The goal is to find the strain along [0001] under uniaxial stress that gives BaSi2 (CdI2 type) a uniaxial stress of -1.40 GPa, within 0.10 GPa. Calculations with WC in Quantum ESPRESSO are used for this. Runs are possible only at the following settings: -2.4, -1.2, +1.2 and +2.4 %.

The first calculation is at +1.2 %. The result is 0.70 GPa. So far the result is too high. Since more stretching needs more tensile stress, the next setting should be -2.4 %. The run with -2.4 % gives -1.47 GPa. This is within the tolerance. The search is complete.